The workflow varies the biaxial strain in the (010) plane for ZrHfCN (Cm). It stops when the calculated mean nearest-neighbour distance is within 0.001 Å of 2.316 Å. All runs use revPBE in SIESTA 5.4.2. The available settings are limited to 0, +1, +2 and +3 %.

The first run is at 0 %. It gives 2.308 Å. The value so far is too low. Since stretching a crystal usually moves its atoms apart, the next setting is taken from the side this points to. That setting is +2 %. It gives 2.323 Å. A straight line through the last two runs reaches the target at about +1.1 %. The nearest available setting is +1 %. The run at +1 % gives 2.317 Å. The result matches the target of 2.316 Å within the tolerance. No further runs are needed.